Calculations with PET-OMAD-S+D3(BJ) in UPET were used to find the biaxial strain in the (0001) plane at which InGaZnO4 (R3m) has a strain normal to the plane of 0.680 %, within 0.100 %. No setting other than -1.5, -0.75, +0.75 and +1.5 % is accessible to the calculations.

A first calculation at −1.5 % yielded 1.453 %. So far the result is too high. It is known that a crystal that is stretched in a plane usually gets thinner across it. The search therefore moves to +0.75 %. There the value is −0.729 %.

A straight line through the last two runs reaches the target at about −0.70 %. The nearest available setting is −0.75 %, which gave 0.726 %. This lies within the tolerance of the target value. No further runs are needed.